Adjusting the density of HfTi2CN2 (P3m1) by varying the biaxial strain in the (0001) plane

Here the aim is to adjust the biaxial strain in the (0001) plane until the density of HfTi2CN2 (P3m1) comes within 0.020 g/cm³ of 8.459 g/cm³. Each run is a calculation with PBEsol in ABINIT. The available settings are limited to -1.2, 0, +1.2 and +2.4 %, and the answer must be sought among these.

Our starting point is +2.4 %, which gives 8.200 g/cm³.

The current value is too low. From physics we expect the following: stretching a crystal usually lowers its density. Following this, we continue with +1.2 % and obtain 8.334 g/cm³.

Assuming a straight line through the two most recent points, we expect the target at about +0.1 %. The run at 0 %, the nearest available setting, gives 8.471 g/cm³.

Since this value is close enough to the target of 8.459 g/cm³, the search is complete. It took three runs.

For reference, every run from the preceding steps is collected in the following table, in the order of execution.

```
strain (%)  density (g/cm³)
2.4                   8.200
1.2                   8.334
0                     8.471
```